The aim is to establish the biaxial strain in the (0001) plane for which the strain normal to the plane of HfVS4 (P-3m1) lies within 0.100 % of -0.451 %. To this end, runs at several settings were made with PBE+D3(BJ) in VASP. Only the settings -2, -1, +1 and +2 % are accessible to calculation.

The initial run is made at -1 %. It gives 0.469 %. The next run uses +1 % and gives -0.506 %. This setting was chosen because the value so far was too high, and a crystal that is stretched in a plane usually gets thinner across it.

The deviation from the target is within the tolerance, and the search ends here. Interpolated between the runs, the exact target of -0.451 % lies at approximately +0.89 %.